This section determines the share of Ni replaced by Pt for which YNiSb (half-Heusler) has a mean nearest-neighbour distance of 2.873 Å, with a tolerance of 0.006 Å. The calculations were done with SevenNet 0.13.0 at the SevenNet-l3i5 level. Calculations are available only at the following settings: 0, 25, 50, 75 and 100 %.

The search starts at 75 %, with a result of 2.807 Å. The value lies below the target. To fix the direction, a further run at 100 % is made. It gives 2.869 Å. The result is within the tolerance, so no further runs are needed. Total: two runs.